We seek the biaxial strain in the (100) plane at which the mean nearest-neighbour distance of TaW (Cmmm) reaches 2.783 Å within 0.001 Å, using calculations with PBE in ABINIT. Calculations are available only at -3.6, -2.4, -1.2 and 0 %.

At -3.6 %, the first run yields 2.764 Å. -1.2 % is chosen next because the value is too low and stretching a crystal usually moves its atoms apart. It gives 2.783 Å. This lies within tolerance, so the search stops after two runs.